In this search, the setting that changes is the share of O replaced by P, and the goal is a lattice parameter a of 12.1596 Å for TaNbAl2O8 (Cm), within 0.0010 Å. All runs use PBEsol in VASP 6.6.1. The calculations can only be carried out at a fixed set of settings, namely 0, 4.17, 6.25 and 12.5 %.

Starting at 4.17 %, the calculation returns 12.1681 Å.
That is too high, and a single run does not show which way to move, so a second run is made at 6.25 %. It gives 12.1818 Å.
The last step went the wrong way, so the next run is at 0 %, on the other side. It gives 12.1597 Å.
The search ends at 0 %, where the result of 12.1597 Å meets the target, after three runs.

The following table gathers the runs from the account above, from first to last.

| share replaced (%) | a (Å) |
|---|---|
| 4.17 | 12.1681 |
| 6.25 | 12.1818 |
| 0 | 12.1597 |